**Adjusting biaxial strain in the (0001) plane to reach a target band gap in Ga7InP8 (P3m1)**

The aim of this series is to determine at which biaxial strain in the (0001) plane the band gap of Ga7InP8 (P3m1) reaches 0.46 eV, within 0.02 eV. Calculations with LDA in VASP are used to answer this. Runs are possible at 0, +1, +2 and +3 % and at no other settings.

The initial run was made at +1 % and produced 0.71 eV. The value exceeds the target, but from one run it cannot be told which way to go. A second calculation at +3 % was carried out for this reason and yielded 0.47 eV. The search is therefore complete, having required two runs in total.